# Biaxial strain in the (0001) plane as a control on the volume per atom of Fe4Si3Ge (R3)

Using PBEsol in VASP, we searched for the biaxial strain in the (0001) plane giving a volume per atom of 11.184 Å³ for Fe4Si3Ge (R3), to within 0.020 Å³. The available runs covered 0, +1, +2 and +3 % and no other settings.

The first run, at 0 %, gave 11.027 Å³. Because stretching a crystal usually gives it more volume, and the value so far was too low, we moved to +1 %. It gave 11.181 Å³. That result lay close enough to the target of 11.184 Å³, so no further runs were made.